Consider Ca4ZnO5 (I4/mmm). Calculations with PET-MAD-S 1.6+D3(BJ) in UPET are used to find the strain along [001] under uniaxial stress at which its transverse strain equals 0.35 %, to within 0.07 %. We are restricted to the settings -3, -1.5, +1.5 and +3 %, and no other runs can be performed.

At -3 %, the starting point, the result is 0.73 %.

So far the value is too high. Since a crystal that is stretched in one direction usually shrinks across it, the next setting should lie on the side that corrects this, and we therefore try -1.5 %, which gives 0.35 %. The result lies within the tolerance, and the search for 0.35 % is complete after two runs.